Crystals that contain indium with a desired minimum direct gap

HSEsol calculations in VASP 6.6.1, one candidate at a time, are used to find which of 13 crystals that contain indium reaches a minimum direct gap of 3.344 eV within 0.100 eV. Before these calculations, each structure was relaxed with PBEsol. Known values of mean atomic mass for all candidates are given below.

```
candidate,mean atomic mass (u)
In2O3 (R-3c),56
LuScInN3 (I4mm),63
ScIn3O6 (P-3m1),49
YScIn2N4 (R-3m),52
ScGaIn2O6 (R3),44
Ga3In2Sb5 (I-4m2),105
Al2In5As6P (Imm2),79
ScAl2In3N6 (Cm),44
NbInO4 (Cmmm),45
Sc2InN3 (P-3m1),41
AlInB2N4 (P3m1),27
InHF2 (P4/mmm),38
In3Sb2As (I-4m2),110
```

Guided by earlier results, in which crystals that contain indium with a higher mean atomic mass mostly show a smaller minimum direct gap, the search proceeds accordingly.

The calculation begins with In2O3 and yields 2.621 eV. The value is too low. Sc2InN3, with a lower mean atomic mass (41 u), gives 3.334 eV. The search stops here: this is the crystal sought.